# Finding the pressure that gives SiC (zinc blende) a chosen shortest interatomic distance

At which pressure does the shortest interatomic distance of SiC (zinc blende) reach 1.857 Å, within 0.004 Å? Calculations with PBE in the unnamed code answer this. The search is limited to the settings -2, -1, 0, 0.9, 2.1, 4.5, 9, 15 and 30 GPa, since runs are possible there and nowhere else.

A first run at 0.9 GPa gives 1.894 Å. The current result is too high, and pressure usually brings the atoms closer together. The search therefore continues with 4.5 GPa, which gives 1.884 Å.

A straight line through the last two points crosses the target at about 14.22 GPa. Of the available settings, 15 GPa is nearest. It gives 1.857 Å. This is within the tolerance, and the search ends after three runs.